### Finding the biaxial strain in the (001) plane that gives Al2GaInN4 (Cm) a target in-plane stress

We want to find the biaxial strain in the (001) plane at which Al2GaInN4 (Cm) has an in-plane stress of 2.70 GPa, give or take 0.50 GPa. The runs use PBE in Quantum ESPRESSO. Calculations are possible at -1.6, -0.8, +0.8 and +1.6 %, and at no other settings.

Our first setting is +1.6 %, which gives 4.67 GPa. The current result is too high. It is known that more stretching needs more tensile stress, so the search continues with -0.8 %. This gives -2.54 GPa.

From the last two runs, a linear estimate lands at about +0.94 %. The closest setting we have is +0.8 %. There the value is 2.39 GPa. This meets the target within the tolerance. The search took three runs in total.